The aim is to find the biaxial strain in the (001) plane at which SnPbTeSe (P4/mmm) has an in-plane stress of -4.63 GPa, to within 0.40 GPa. I use SCAN in VASP 6.6.1. Runs are available at -3, -1.5, +1.5 and +3 % and at no other settings.

My first run is at -1.5 %. It gives -2.16 GPa. My current result is too high, and more stretching needs more tensile stress. I therefore chose -3 % and obtained -4.78 GPa.

It matches the target of -4.63 GPa within the tolerance. Search complete. An interpolation between the runs places exactly -4.63 GPa near -2.91 %.